Task: find the strain along [11-20] under uniaxial stress at which the uniaxial stress of MgSn2Pb3Se6 (P3m1) reaches 0.492 GPa, within 0.090 GPa. Each run calculates the uniaxial stress with SevenNet-l3i5 in SevenNet. Calculations can be run at -2, -1, +1 and +2 % and at no other settings.

A first run at −2 % yields −0.884 GPa. It is known that more stretching needs more tensile stress. As the value so far is too low, −1 % is chosen next and yields −0.431 GPa. From a straight line through the last two results, the target lies near +1.0 %. At +1 %, the closest available setting, the result is 0.433 GPa. The tolerance is met, which completes the search after three runs.